### Finding the biaxial strain in the (111) plane that gives MnNi2Sn (Heusler) a wanted strain normal to the plane

Question: at what biaxial strain in the (111) plane is the strain normal to the plane of MnNi2Sn (Heusler) equal to −0.646 %, within 0.080 %? Method: MACE-MPA-0 calculations with MACE 0.3.16. Keep in mind that runs can be done at -1.6, -0.8, +0.8 and +1.6 % and nowhere in between.

The search begins at +1.6 %, which gives −0.865 %. The current value is too low. Since a crystal that is stretched in a plane usually gets thinner across it, we choose +0.8 %, and the result is −0.460 %. The target −0.646 % falls between the results of the neighbouring settings +0.8 % and +1.6 %. Both are outside the tolerance, so no setting succeeds. The nearest is +0.8 % with −0.460 %, and a line through both results crosses the target at roughly +1.17 %.